Which biaxial strain in the (001) plane gives TiNb2Re (P2/m) a Fermi velocity of 3.805 ×10⁵ m/s, to within 0.020 ×10⁵ m/s? This is determined by calculations with PBE in CP2K. Runs are possible at -2.4, -1.2, 0, +1.2 and +2.4 % only.

Starting at 0 % gives 3.846 ×10⁵ m/s. Too high. To find the direction, a second run follows at +2.4 %, giving 4.013 ×10⁵ m/s. Since the last step increased the distance to the target, the search turns to −1.2 %. The result is 3.742 ×10⁵ m/s. The search ends without a match. Interpolating linearly between −1.2 % and 0 % puts 3.805 ×10⁵ m/s near −0.5 %, but no available setting lies there. 0 % comes closest, at 3.846 ×10⁵ m/s.